**The mean nearest-neighbour distance of MgZnCdS3 (P3m1) versus the biaxial strain in the (0001) plane, and where it meets the target**

Here the goal is a mean nearest-neighbour distance of 2.4445 Å for MgZnCdS3 (P3m1), within 0.0010 Å, and the setting to vary is biaxial strain in the (0001) plane. All runs use PBE in VASP 6.6.1. Runs were only possible at -1.2, 0, +1.2 and +2.4 %, so the answer is limited to those points.

A first run at 0 % yields 2.4285 Å. Given that stretching a crystal usually moves its atoms apart and that the result is too low, +2.4 % is next. That run returned 2.4440 Å. That is within tolerance of the target, so the search stops here.